For HfN (rock salt), the biaxial strain in the (110) plane is varied until the product of resistivity and mean free path comes to 6.671 ×10⁻¹⁶ Ω m² within 0.020 ×10⁻¹⁶ Ω m². Method: r2SCAN, program: the unnamed code. Runs are possible only at the following settings: -1.2, 0, +1.2 and +2.4 %.

The first run is made at 0 %. Result: 6.513 ×10⁻¹⁶ Ω m².

Too low, but one run does not show which way to go. At −1.2 %, 6.504 ×10⁻¹⁶ Ω m² is obtained.

Wrong direction. A run on the other side, at +2.4 %, gives 6.982 ×10⁻¹⁶ Ω m².

The target lies between the results at 0 % and +2.4 %, so +1.2 % is taken next. It gives 6.680 ×10⁻¹⁶ Ω m².

The result lies within the tolerance of the target, so the search was ended after four runs.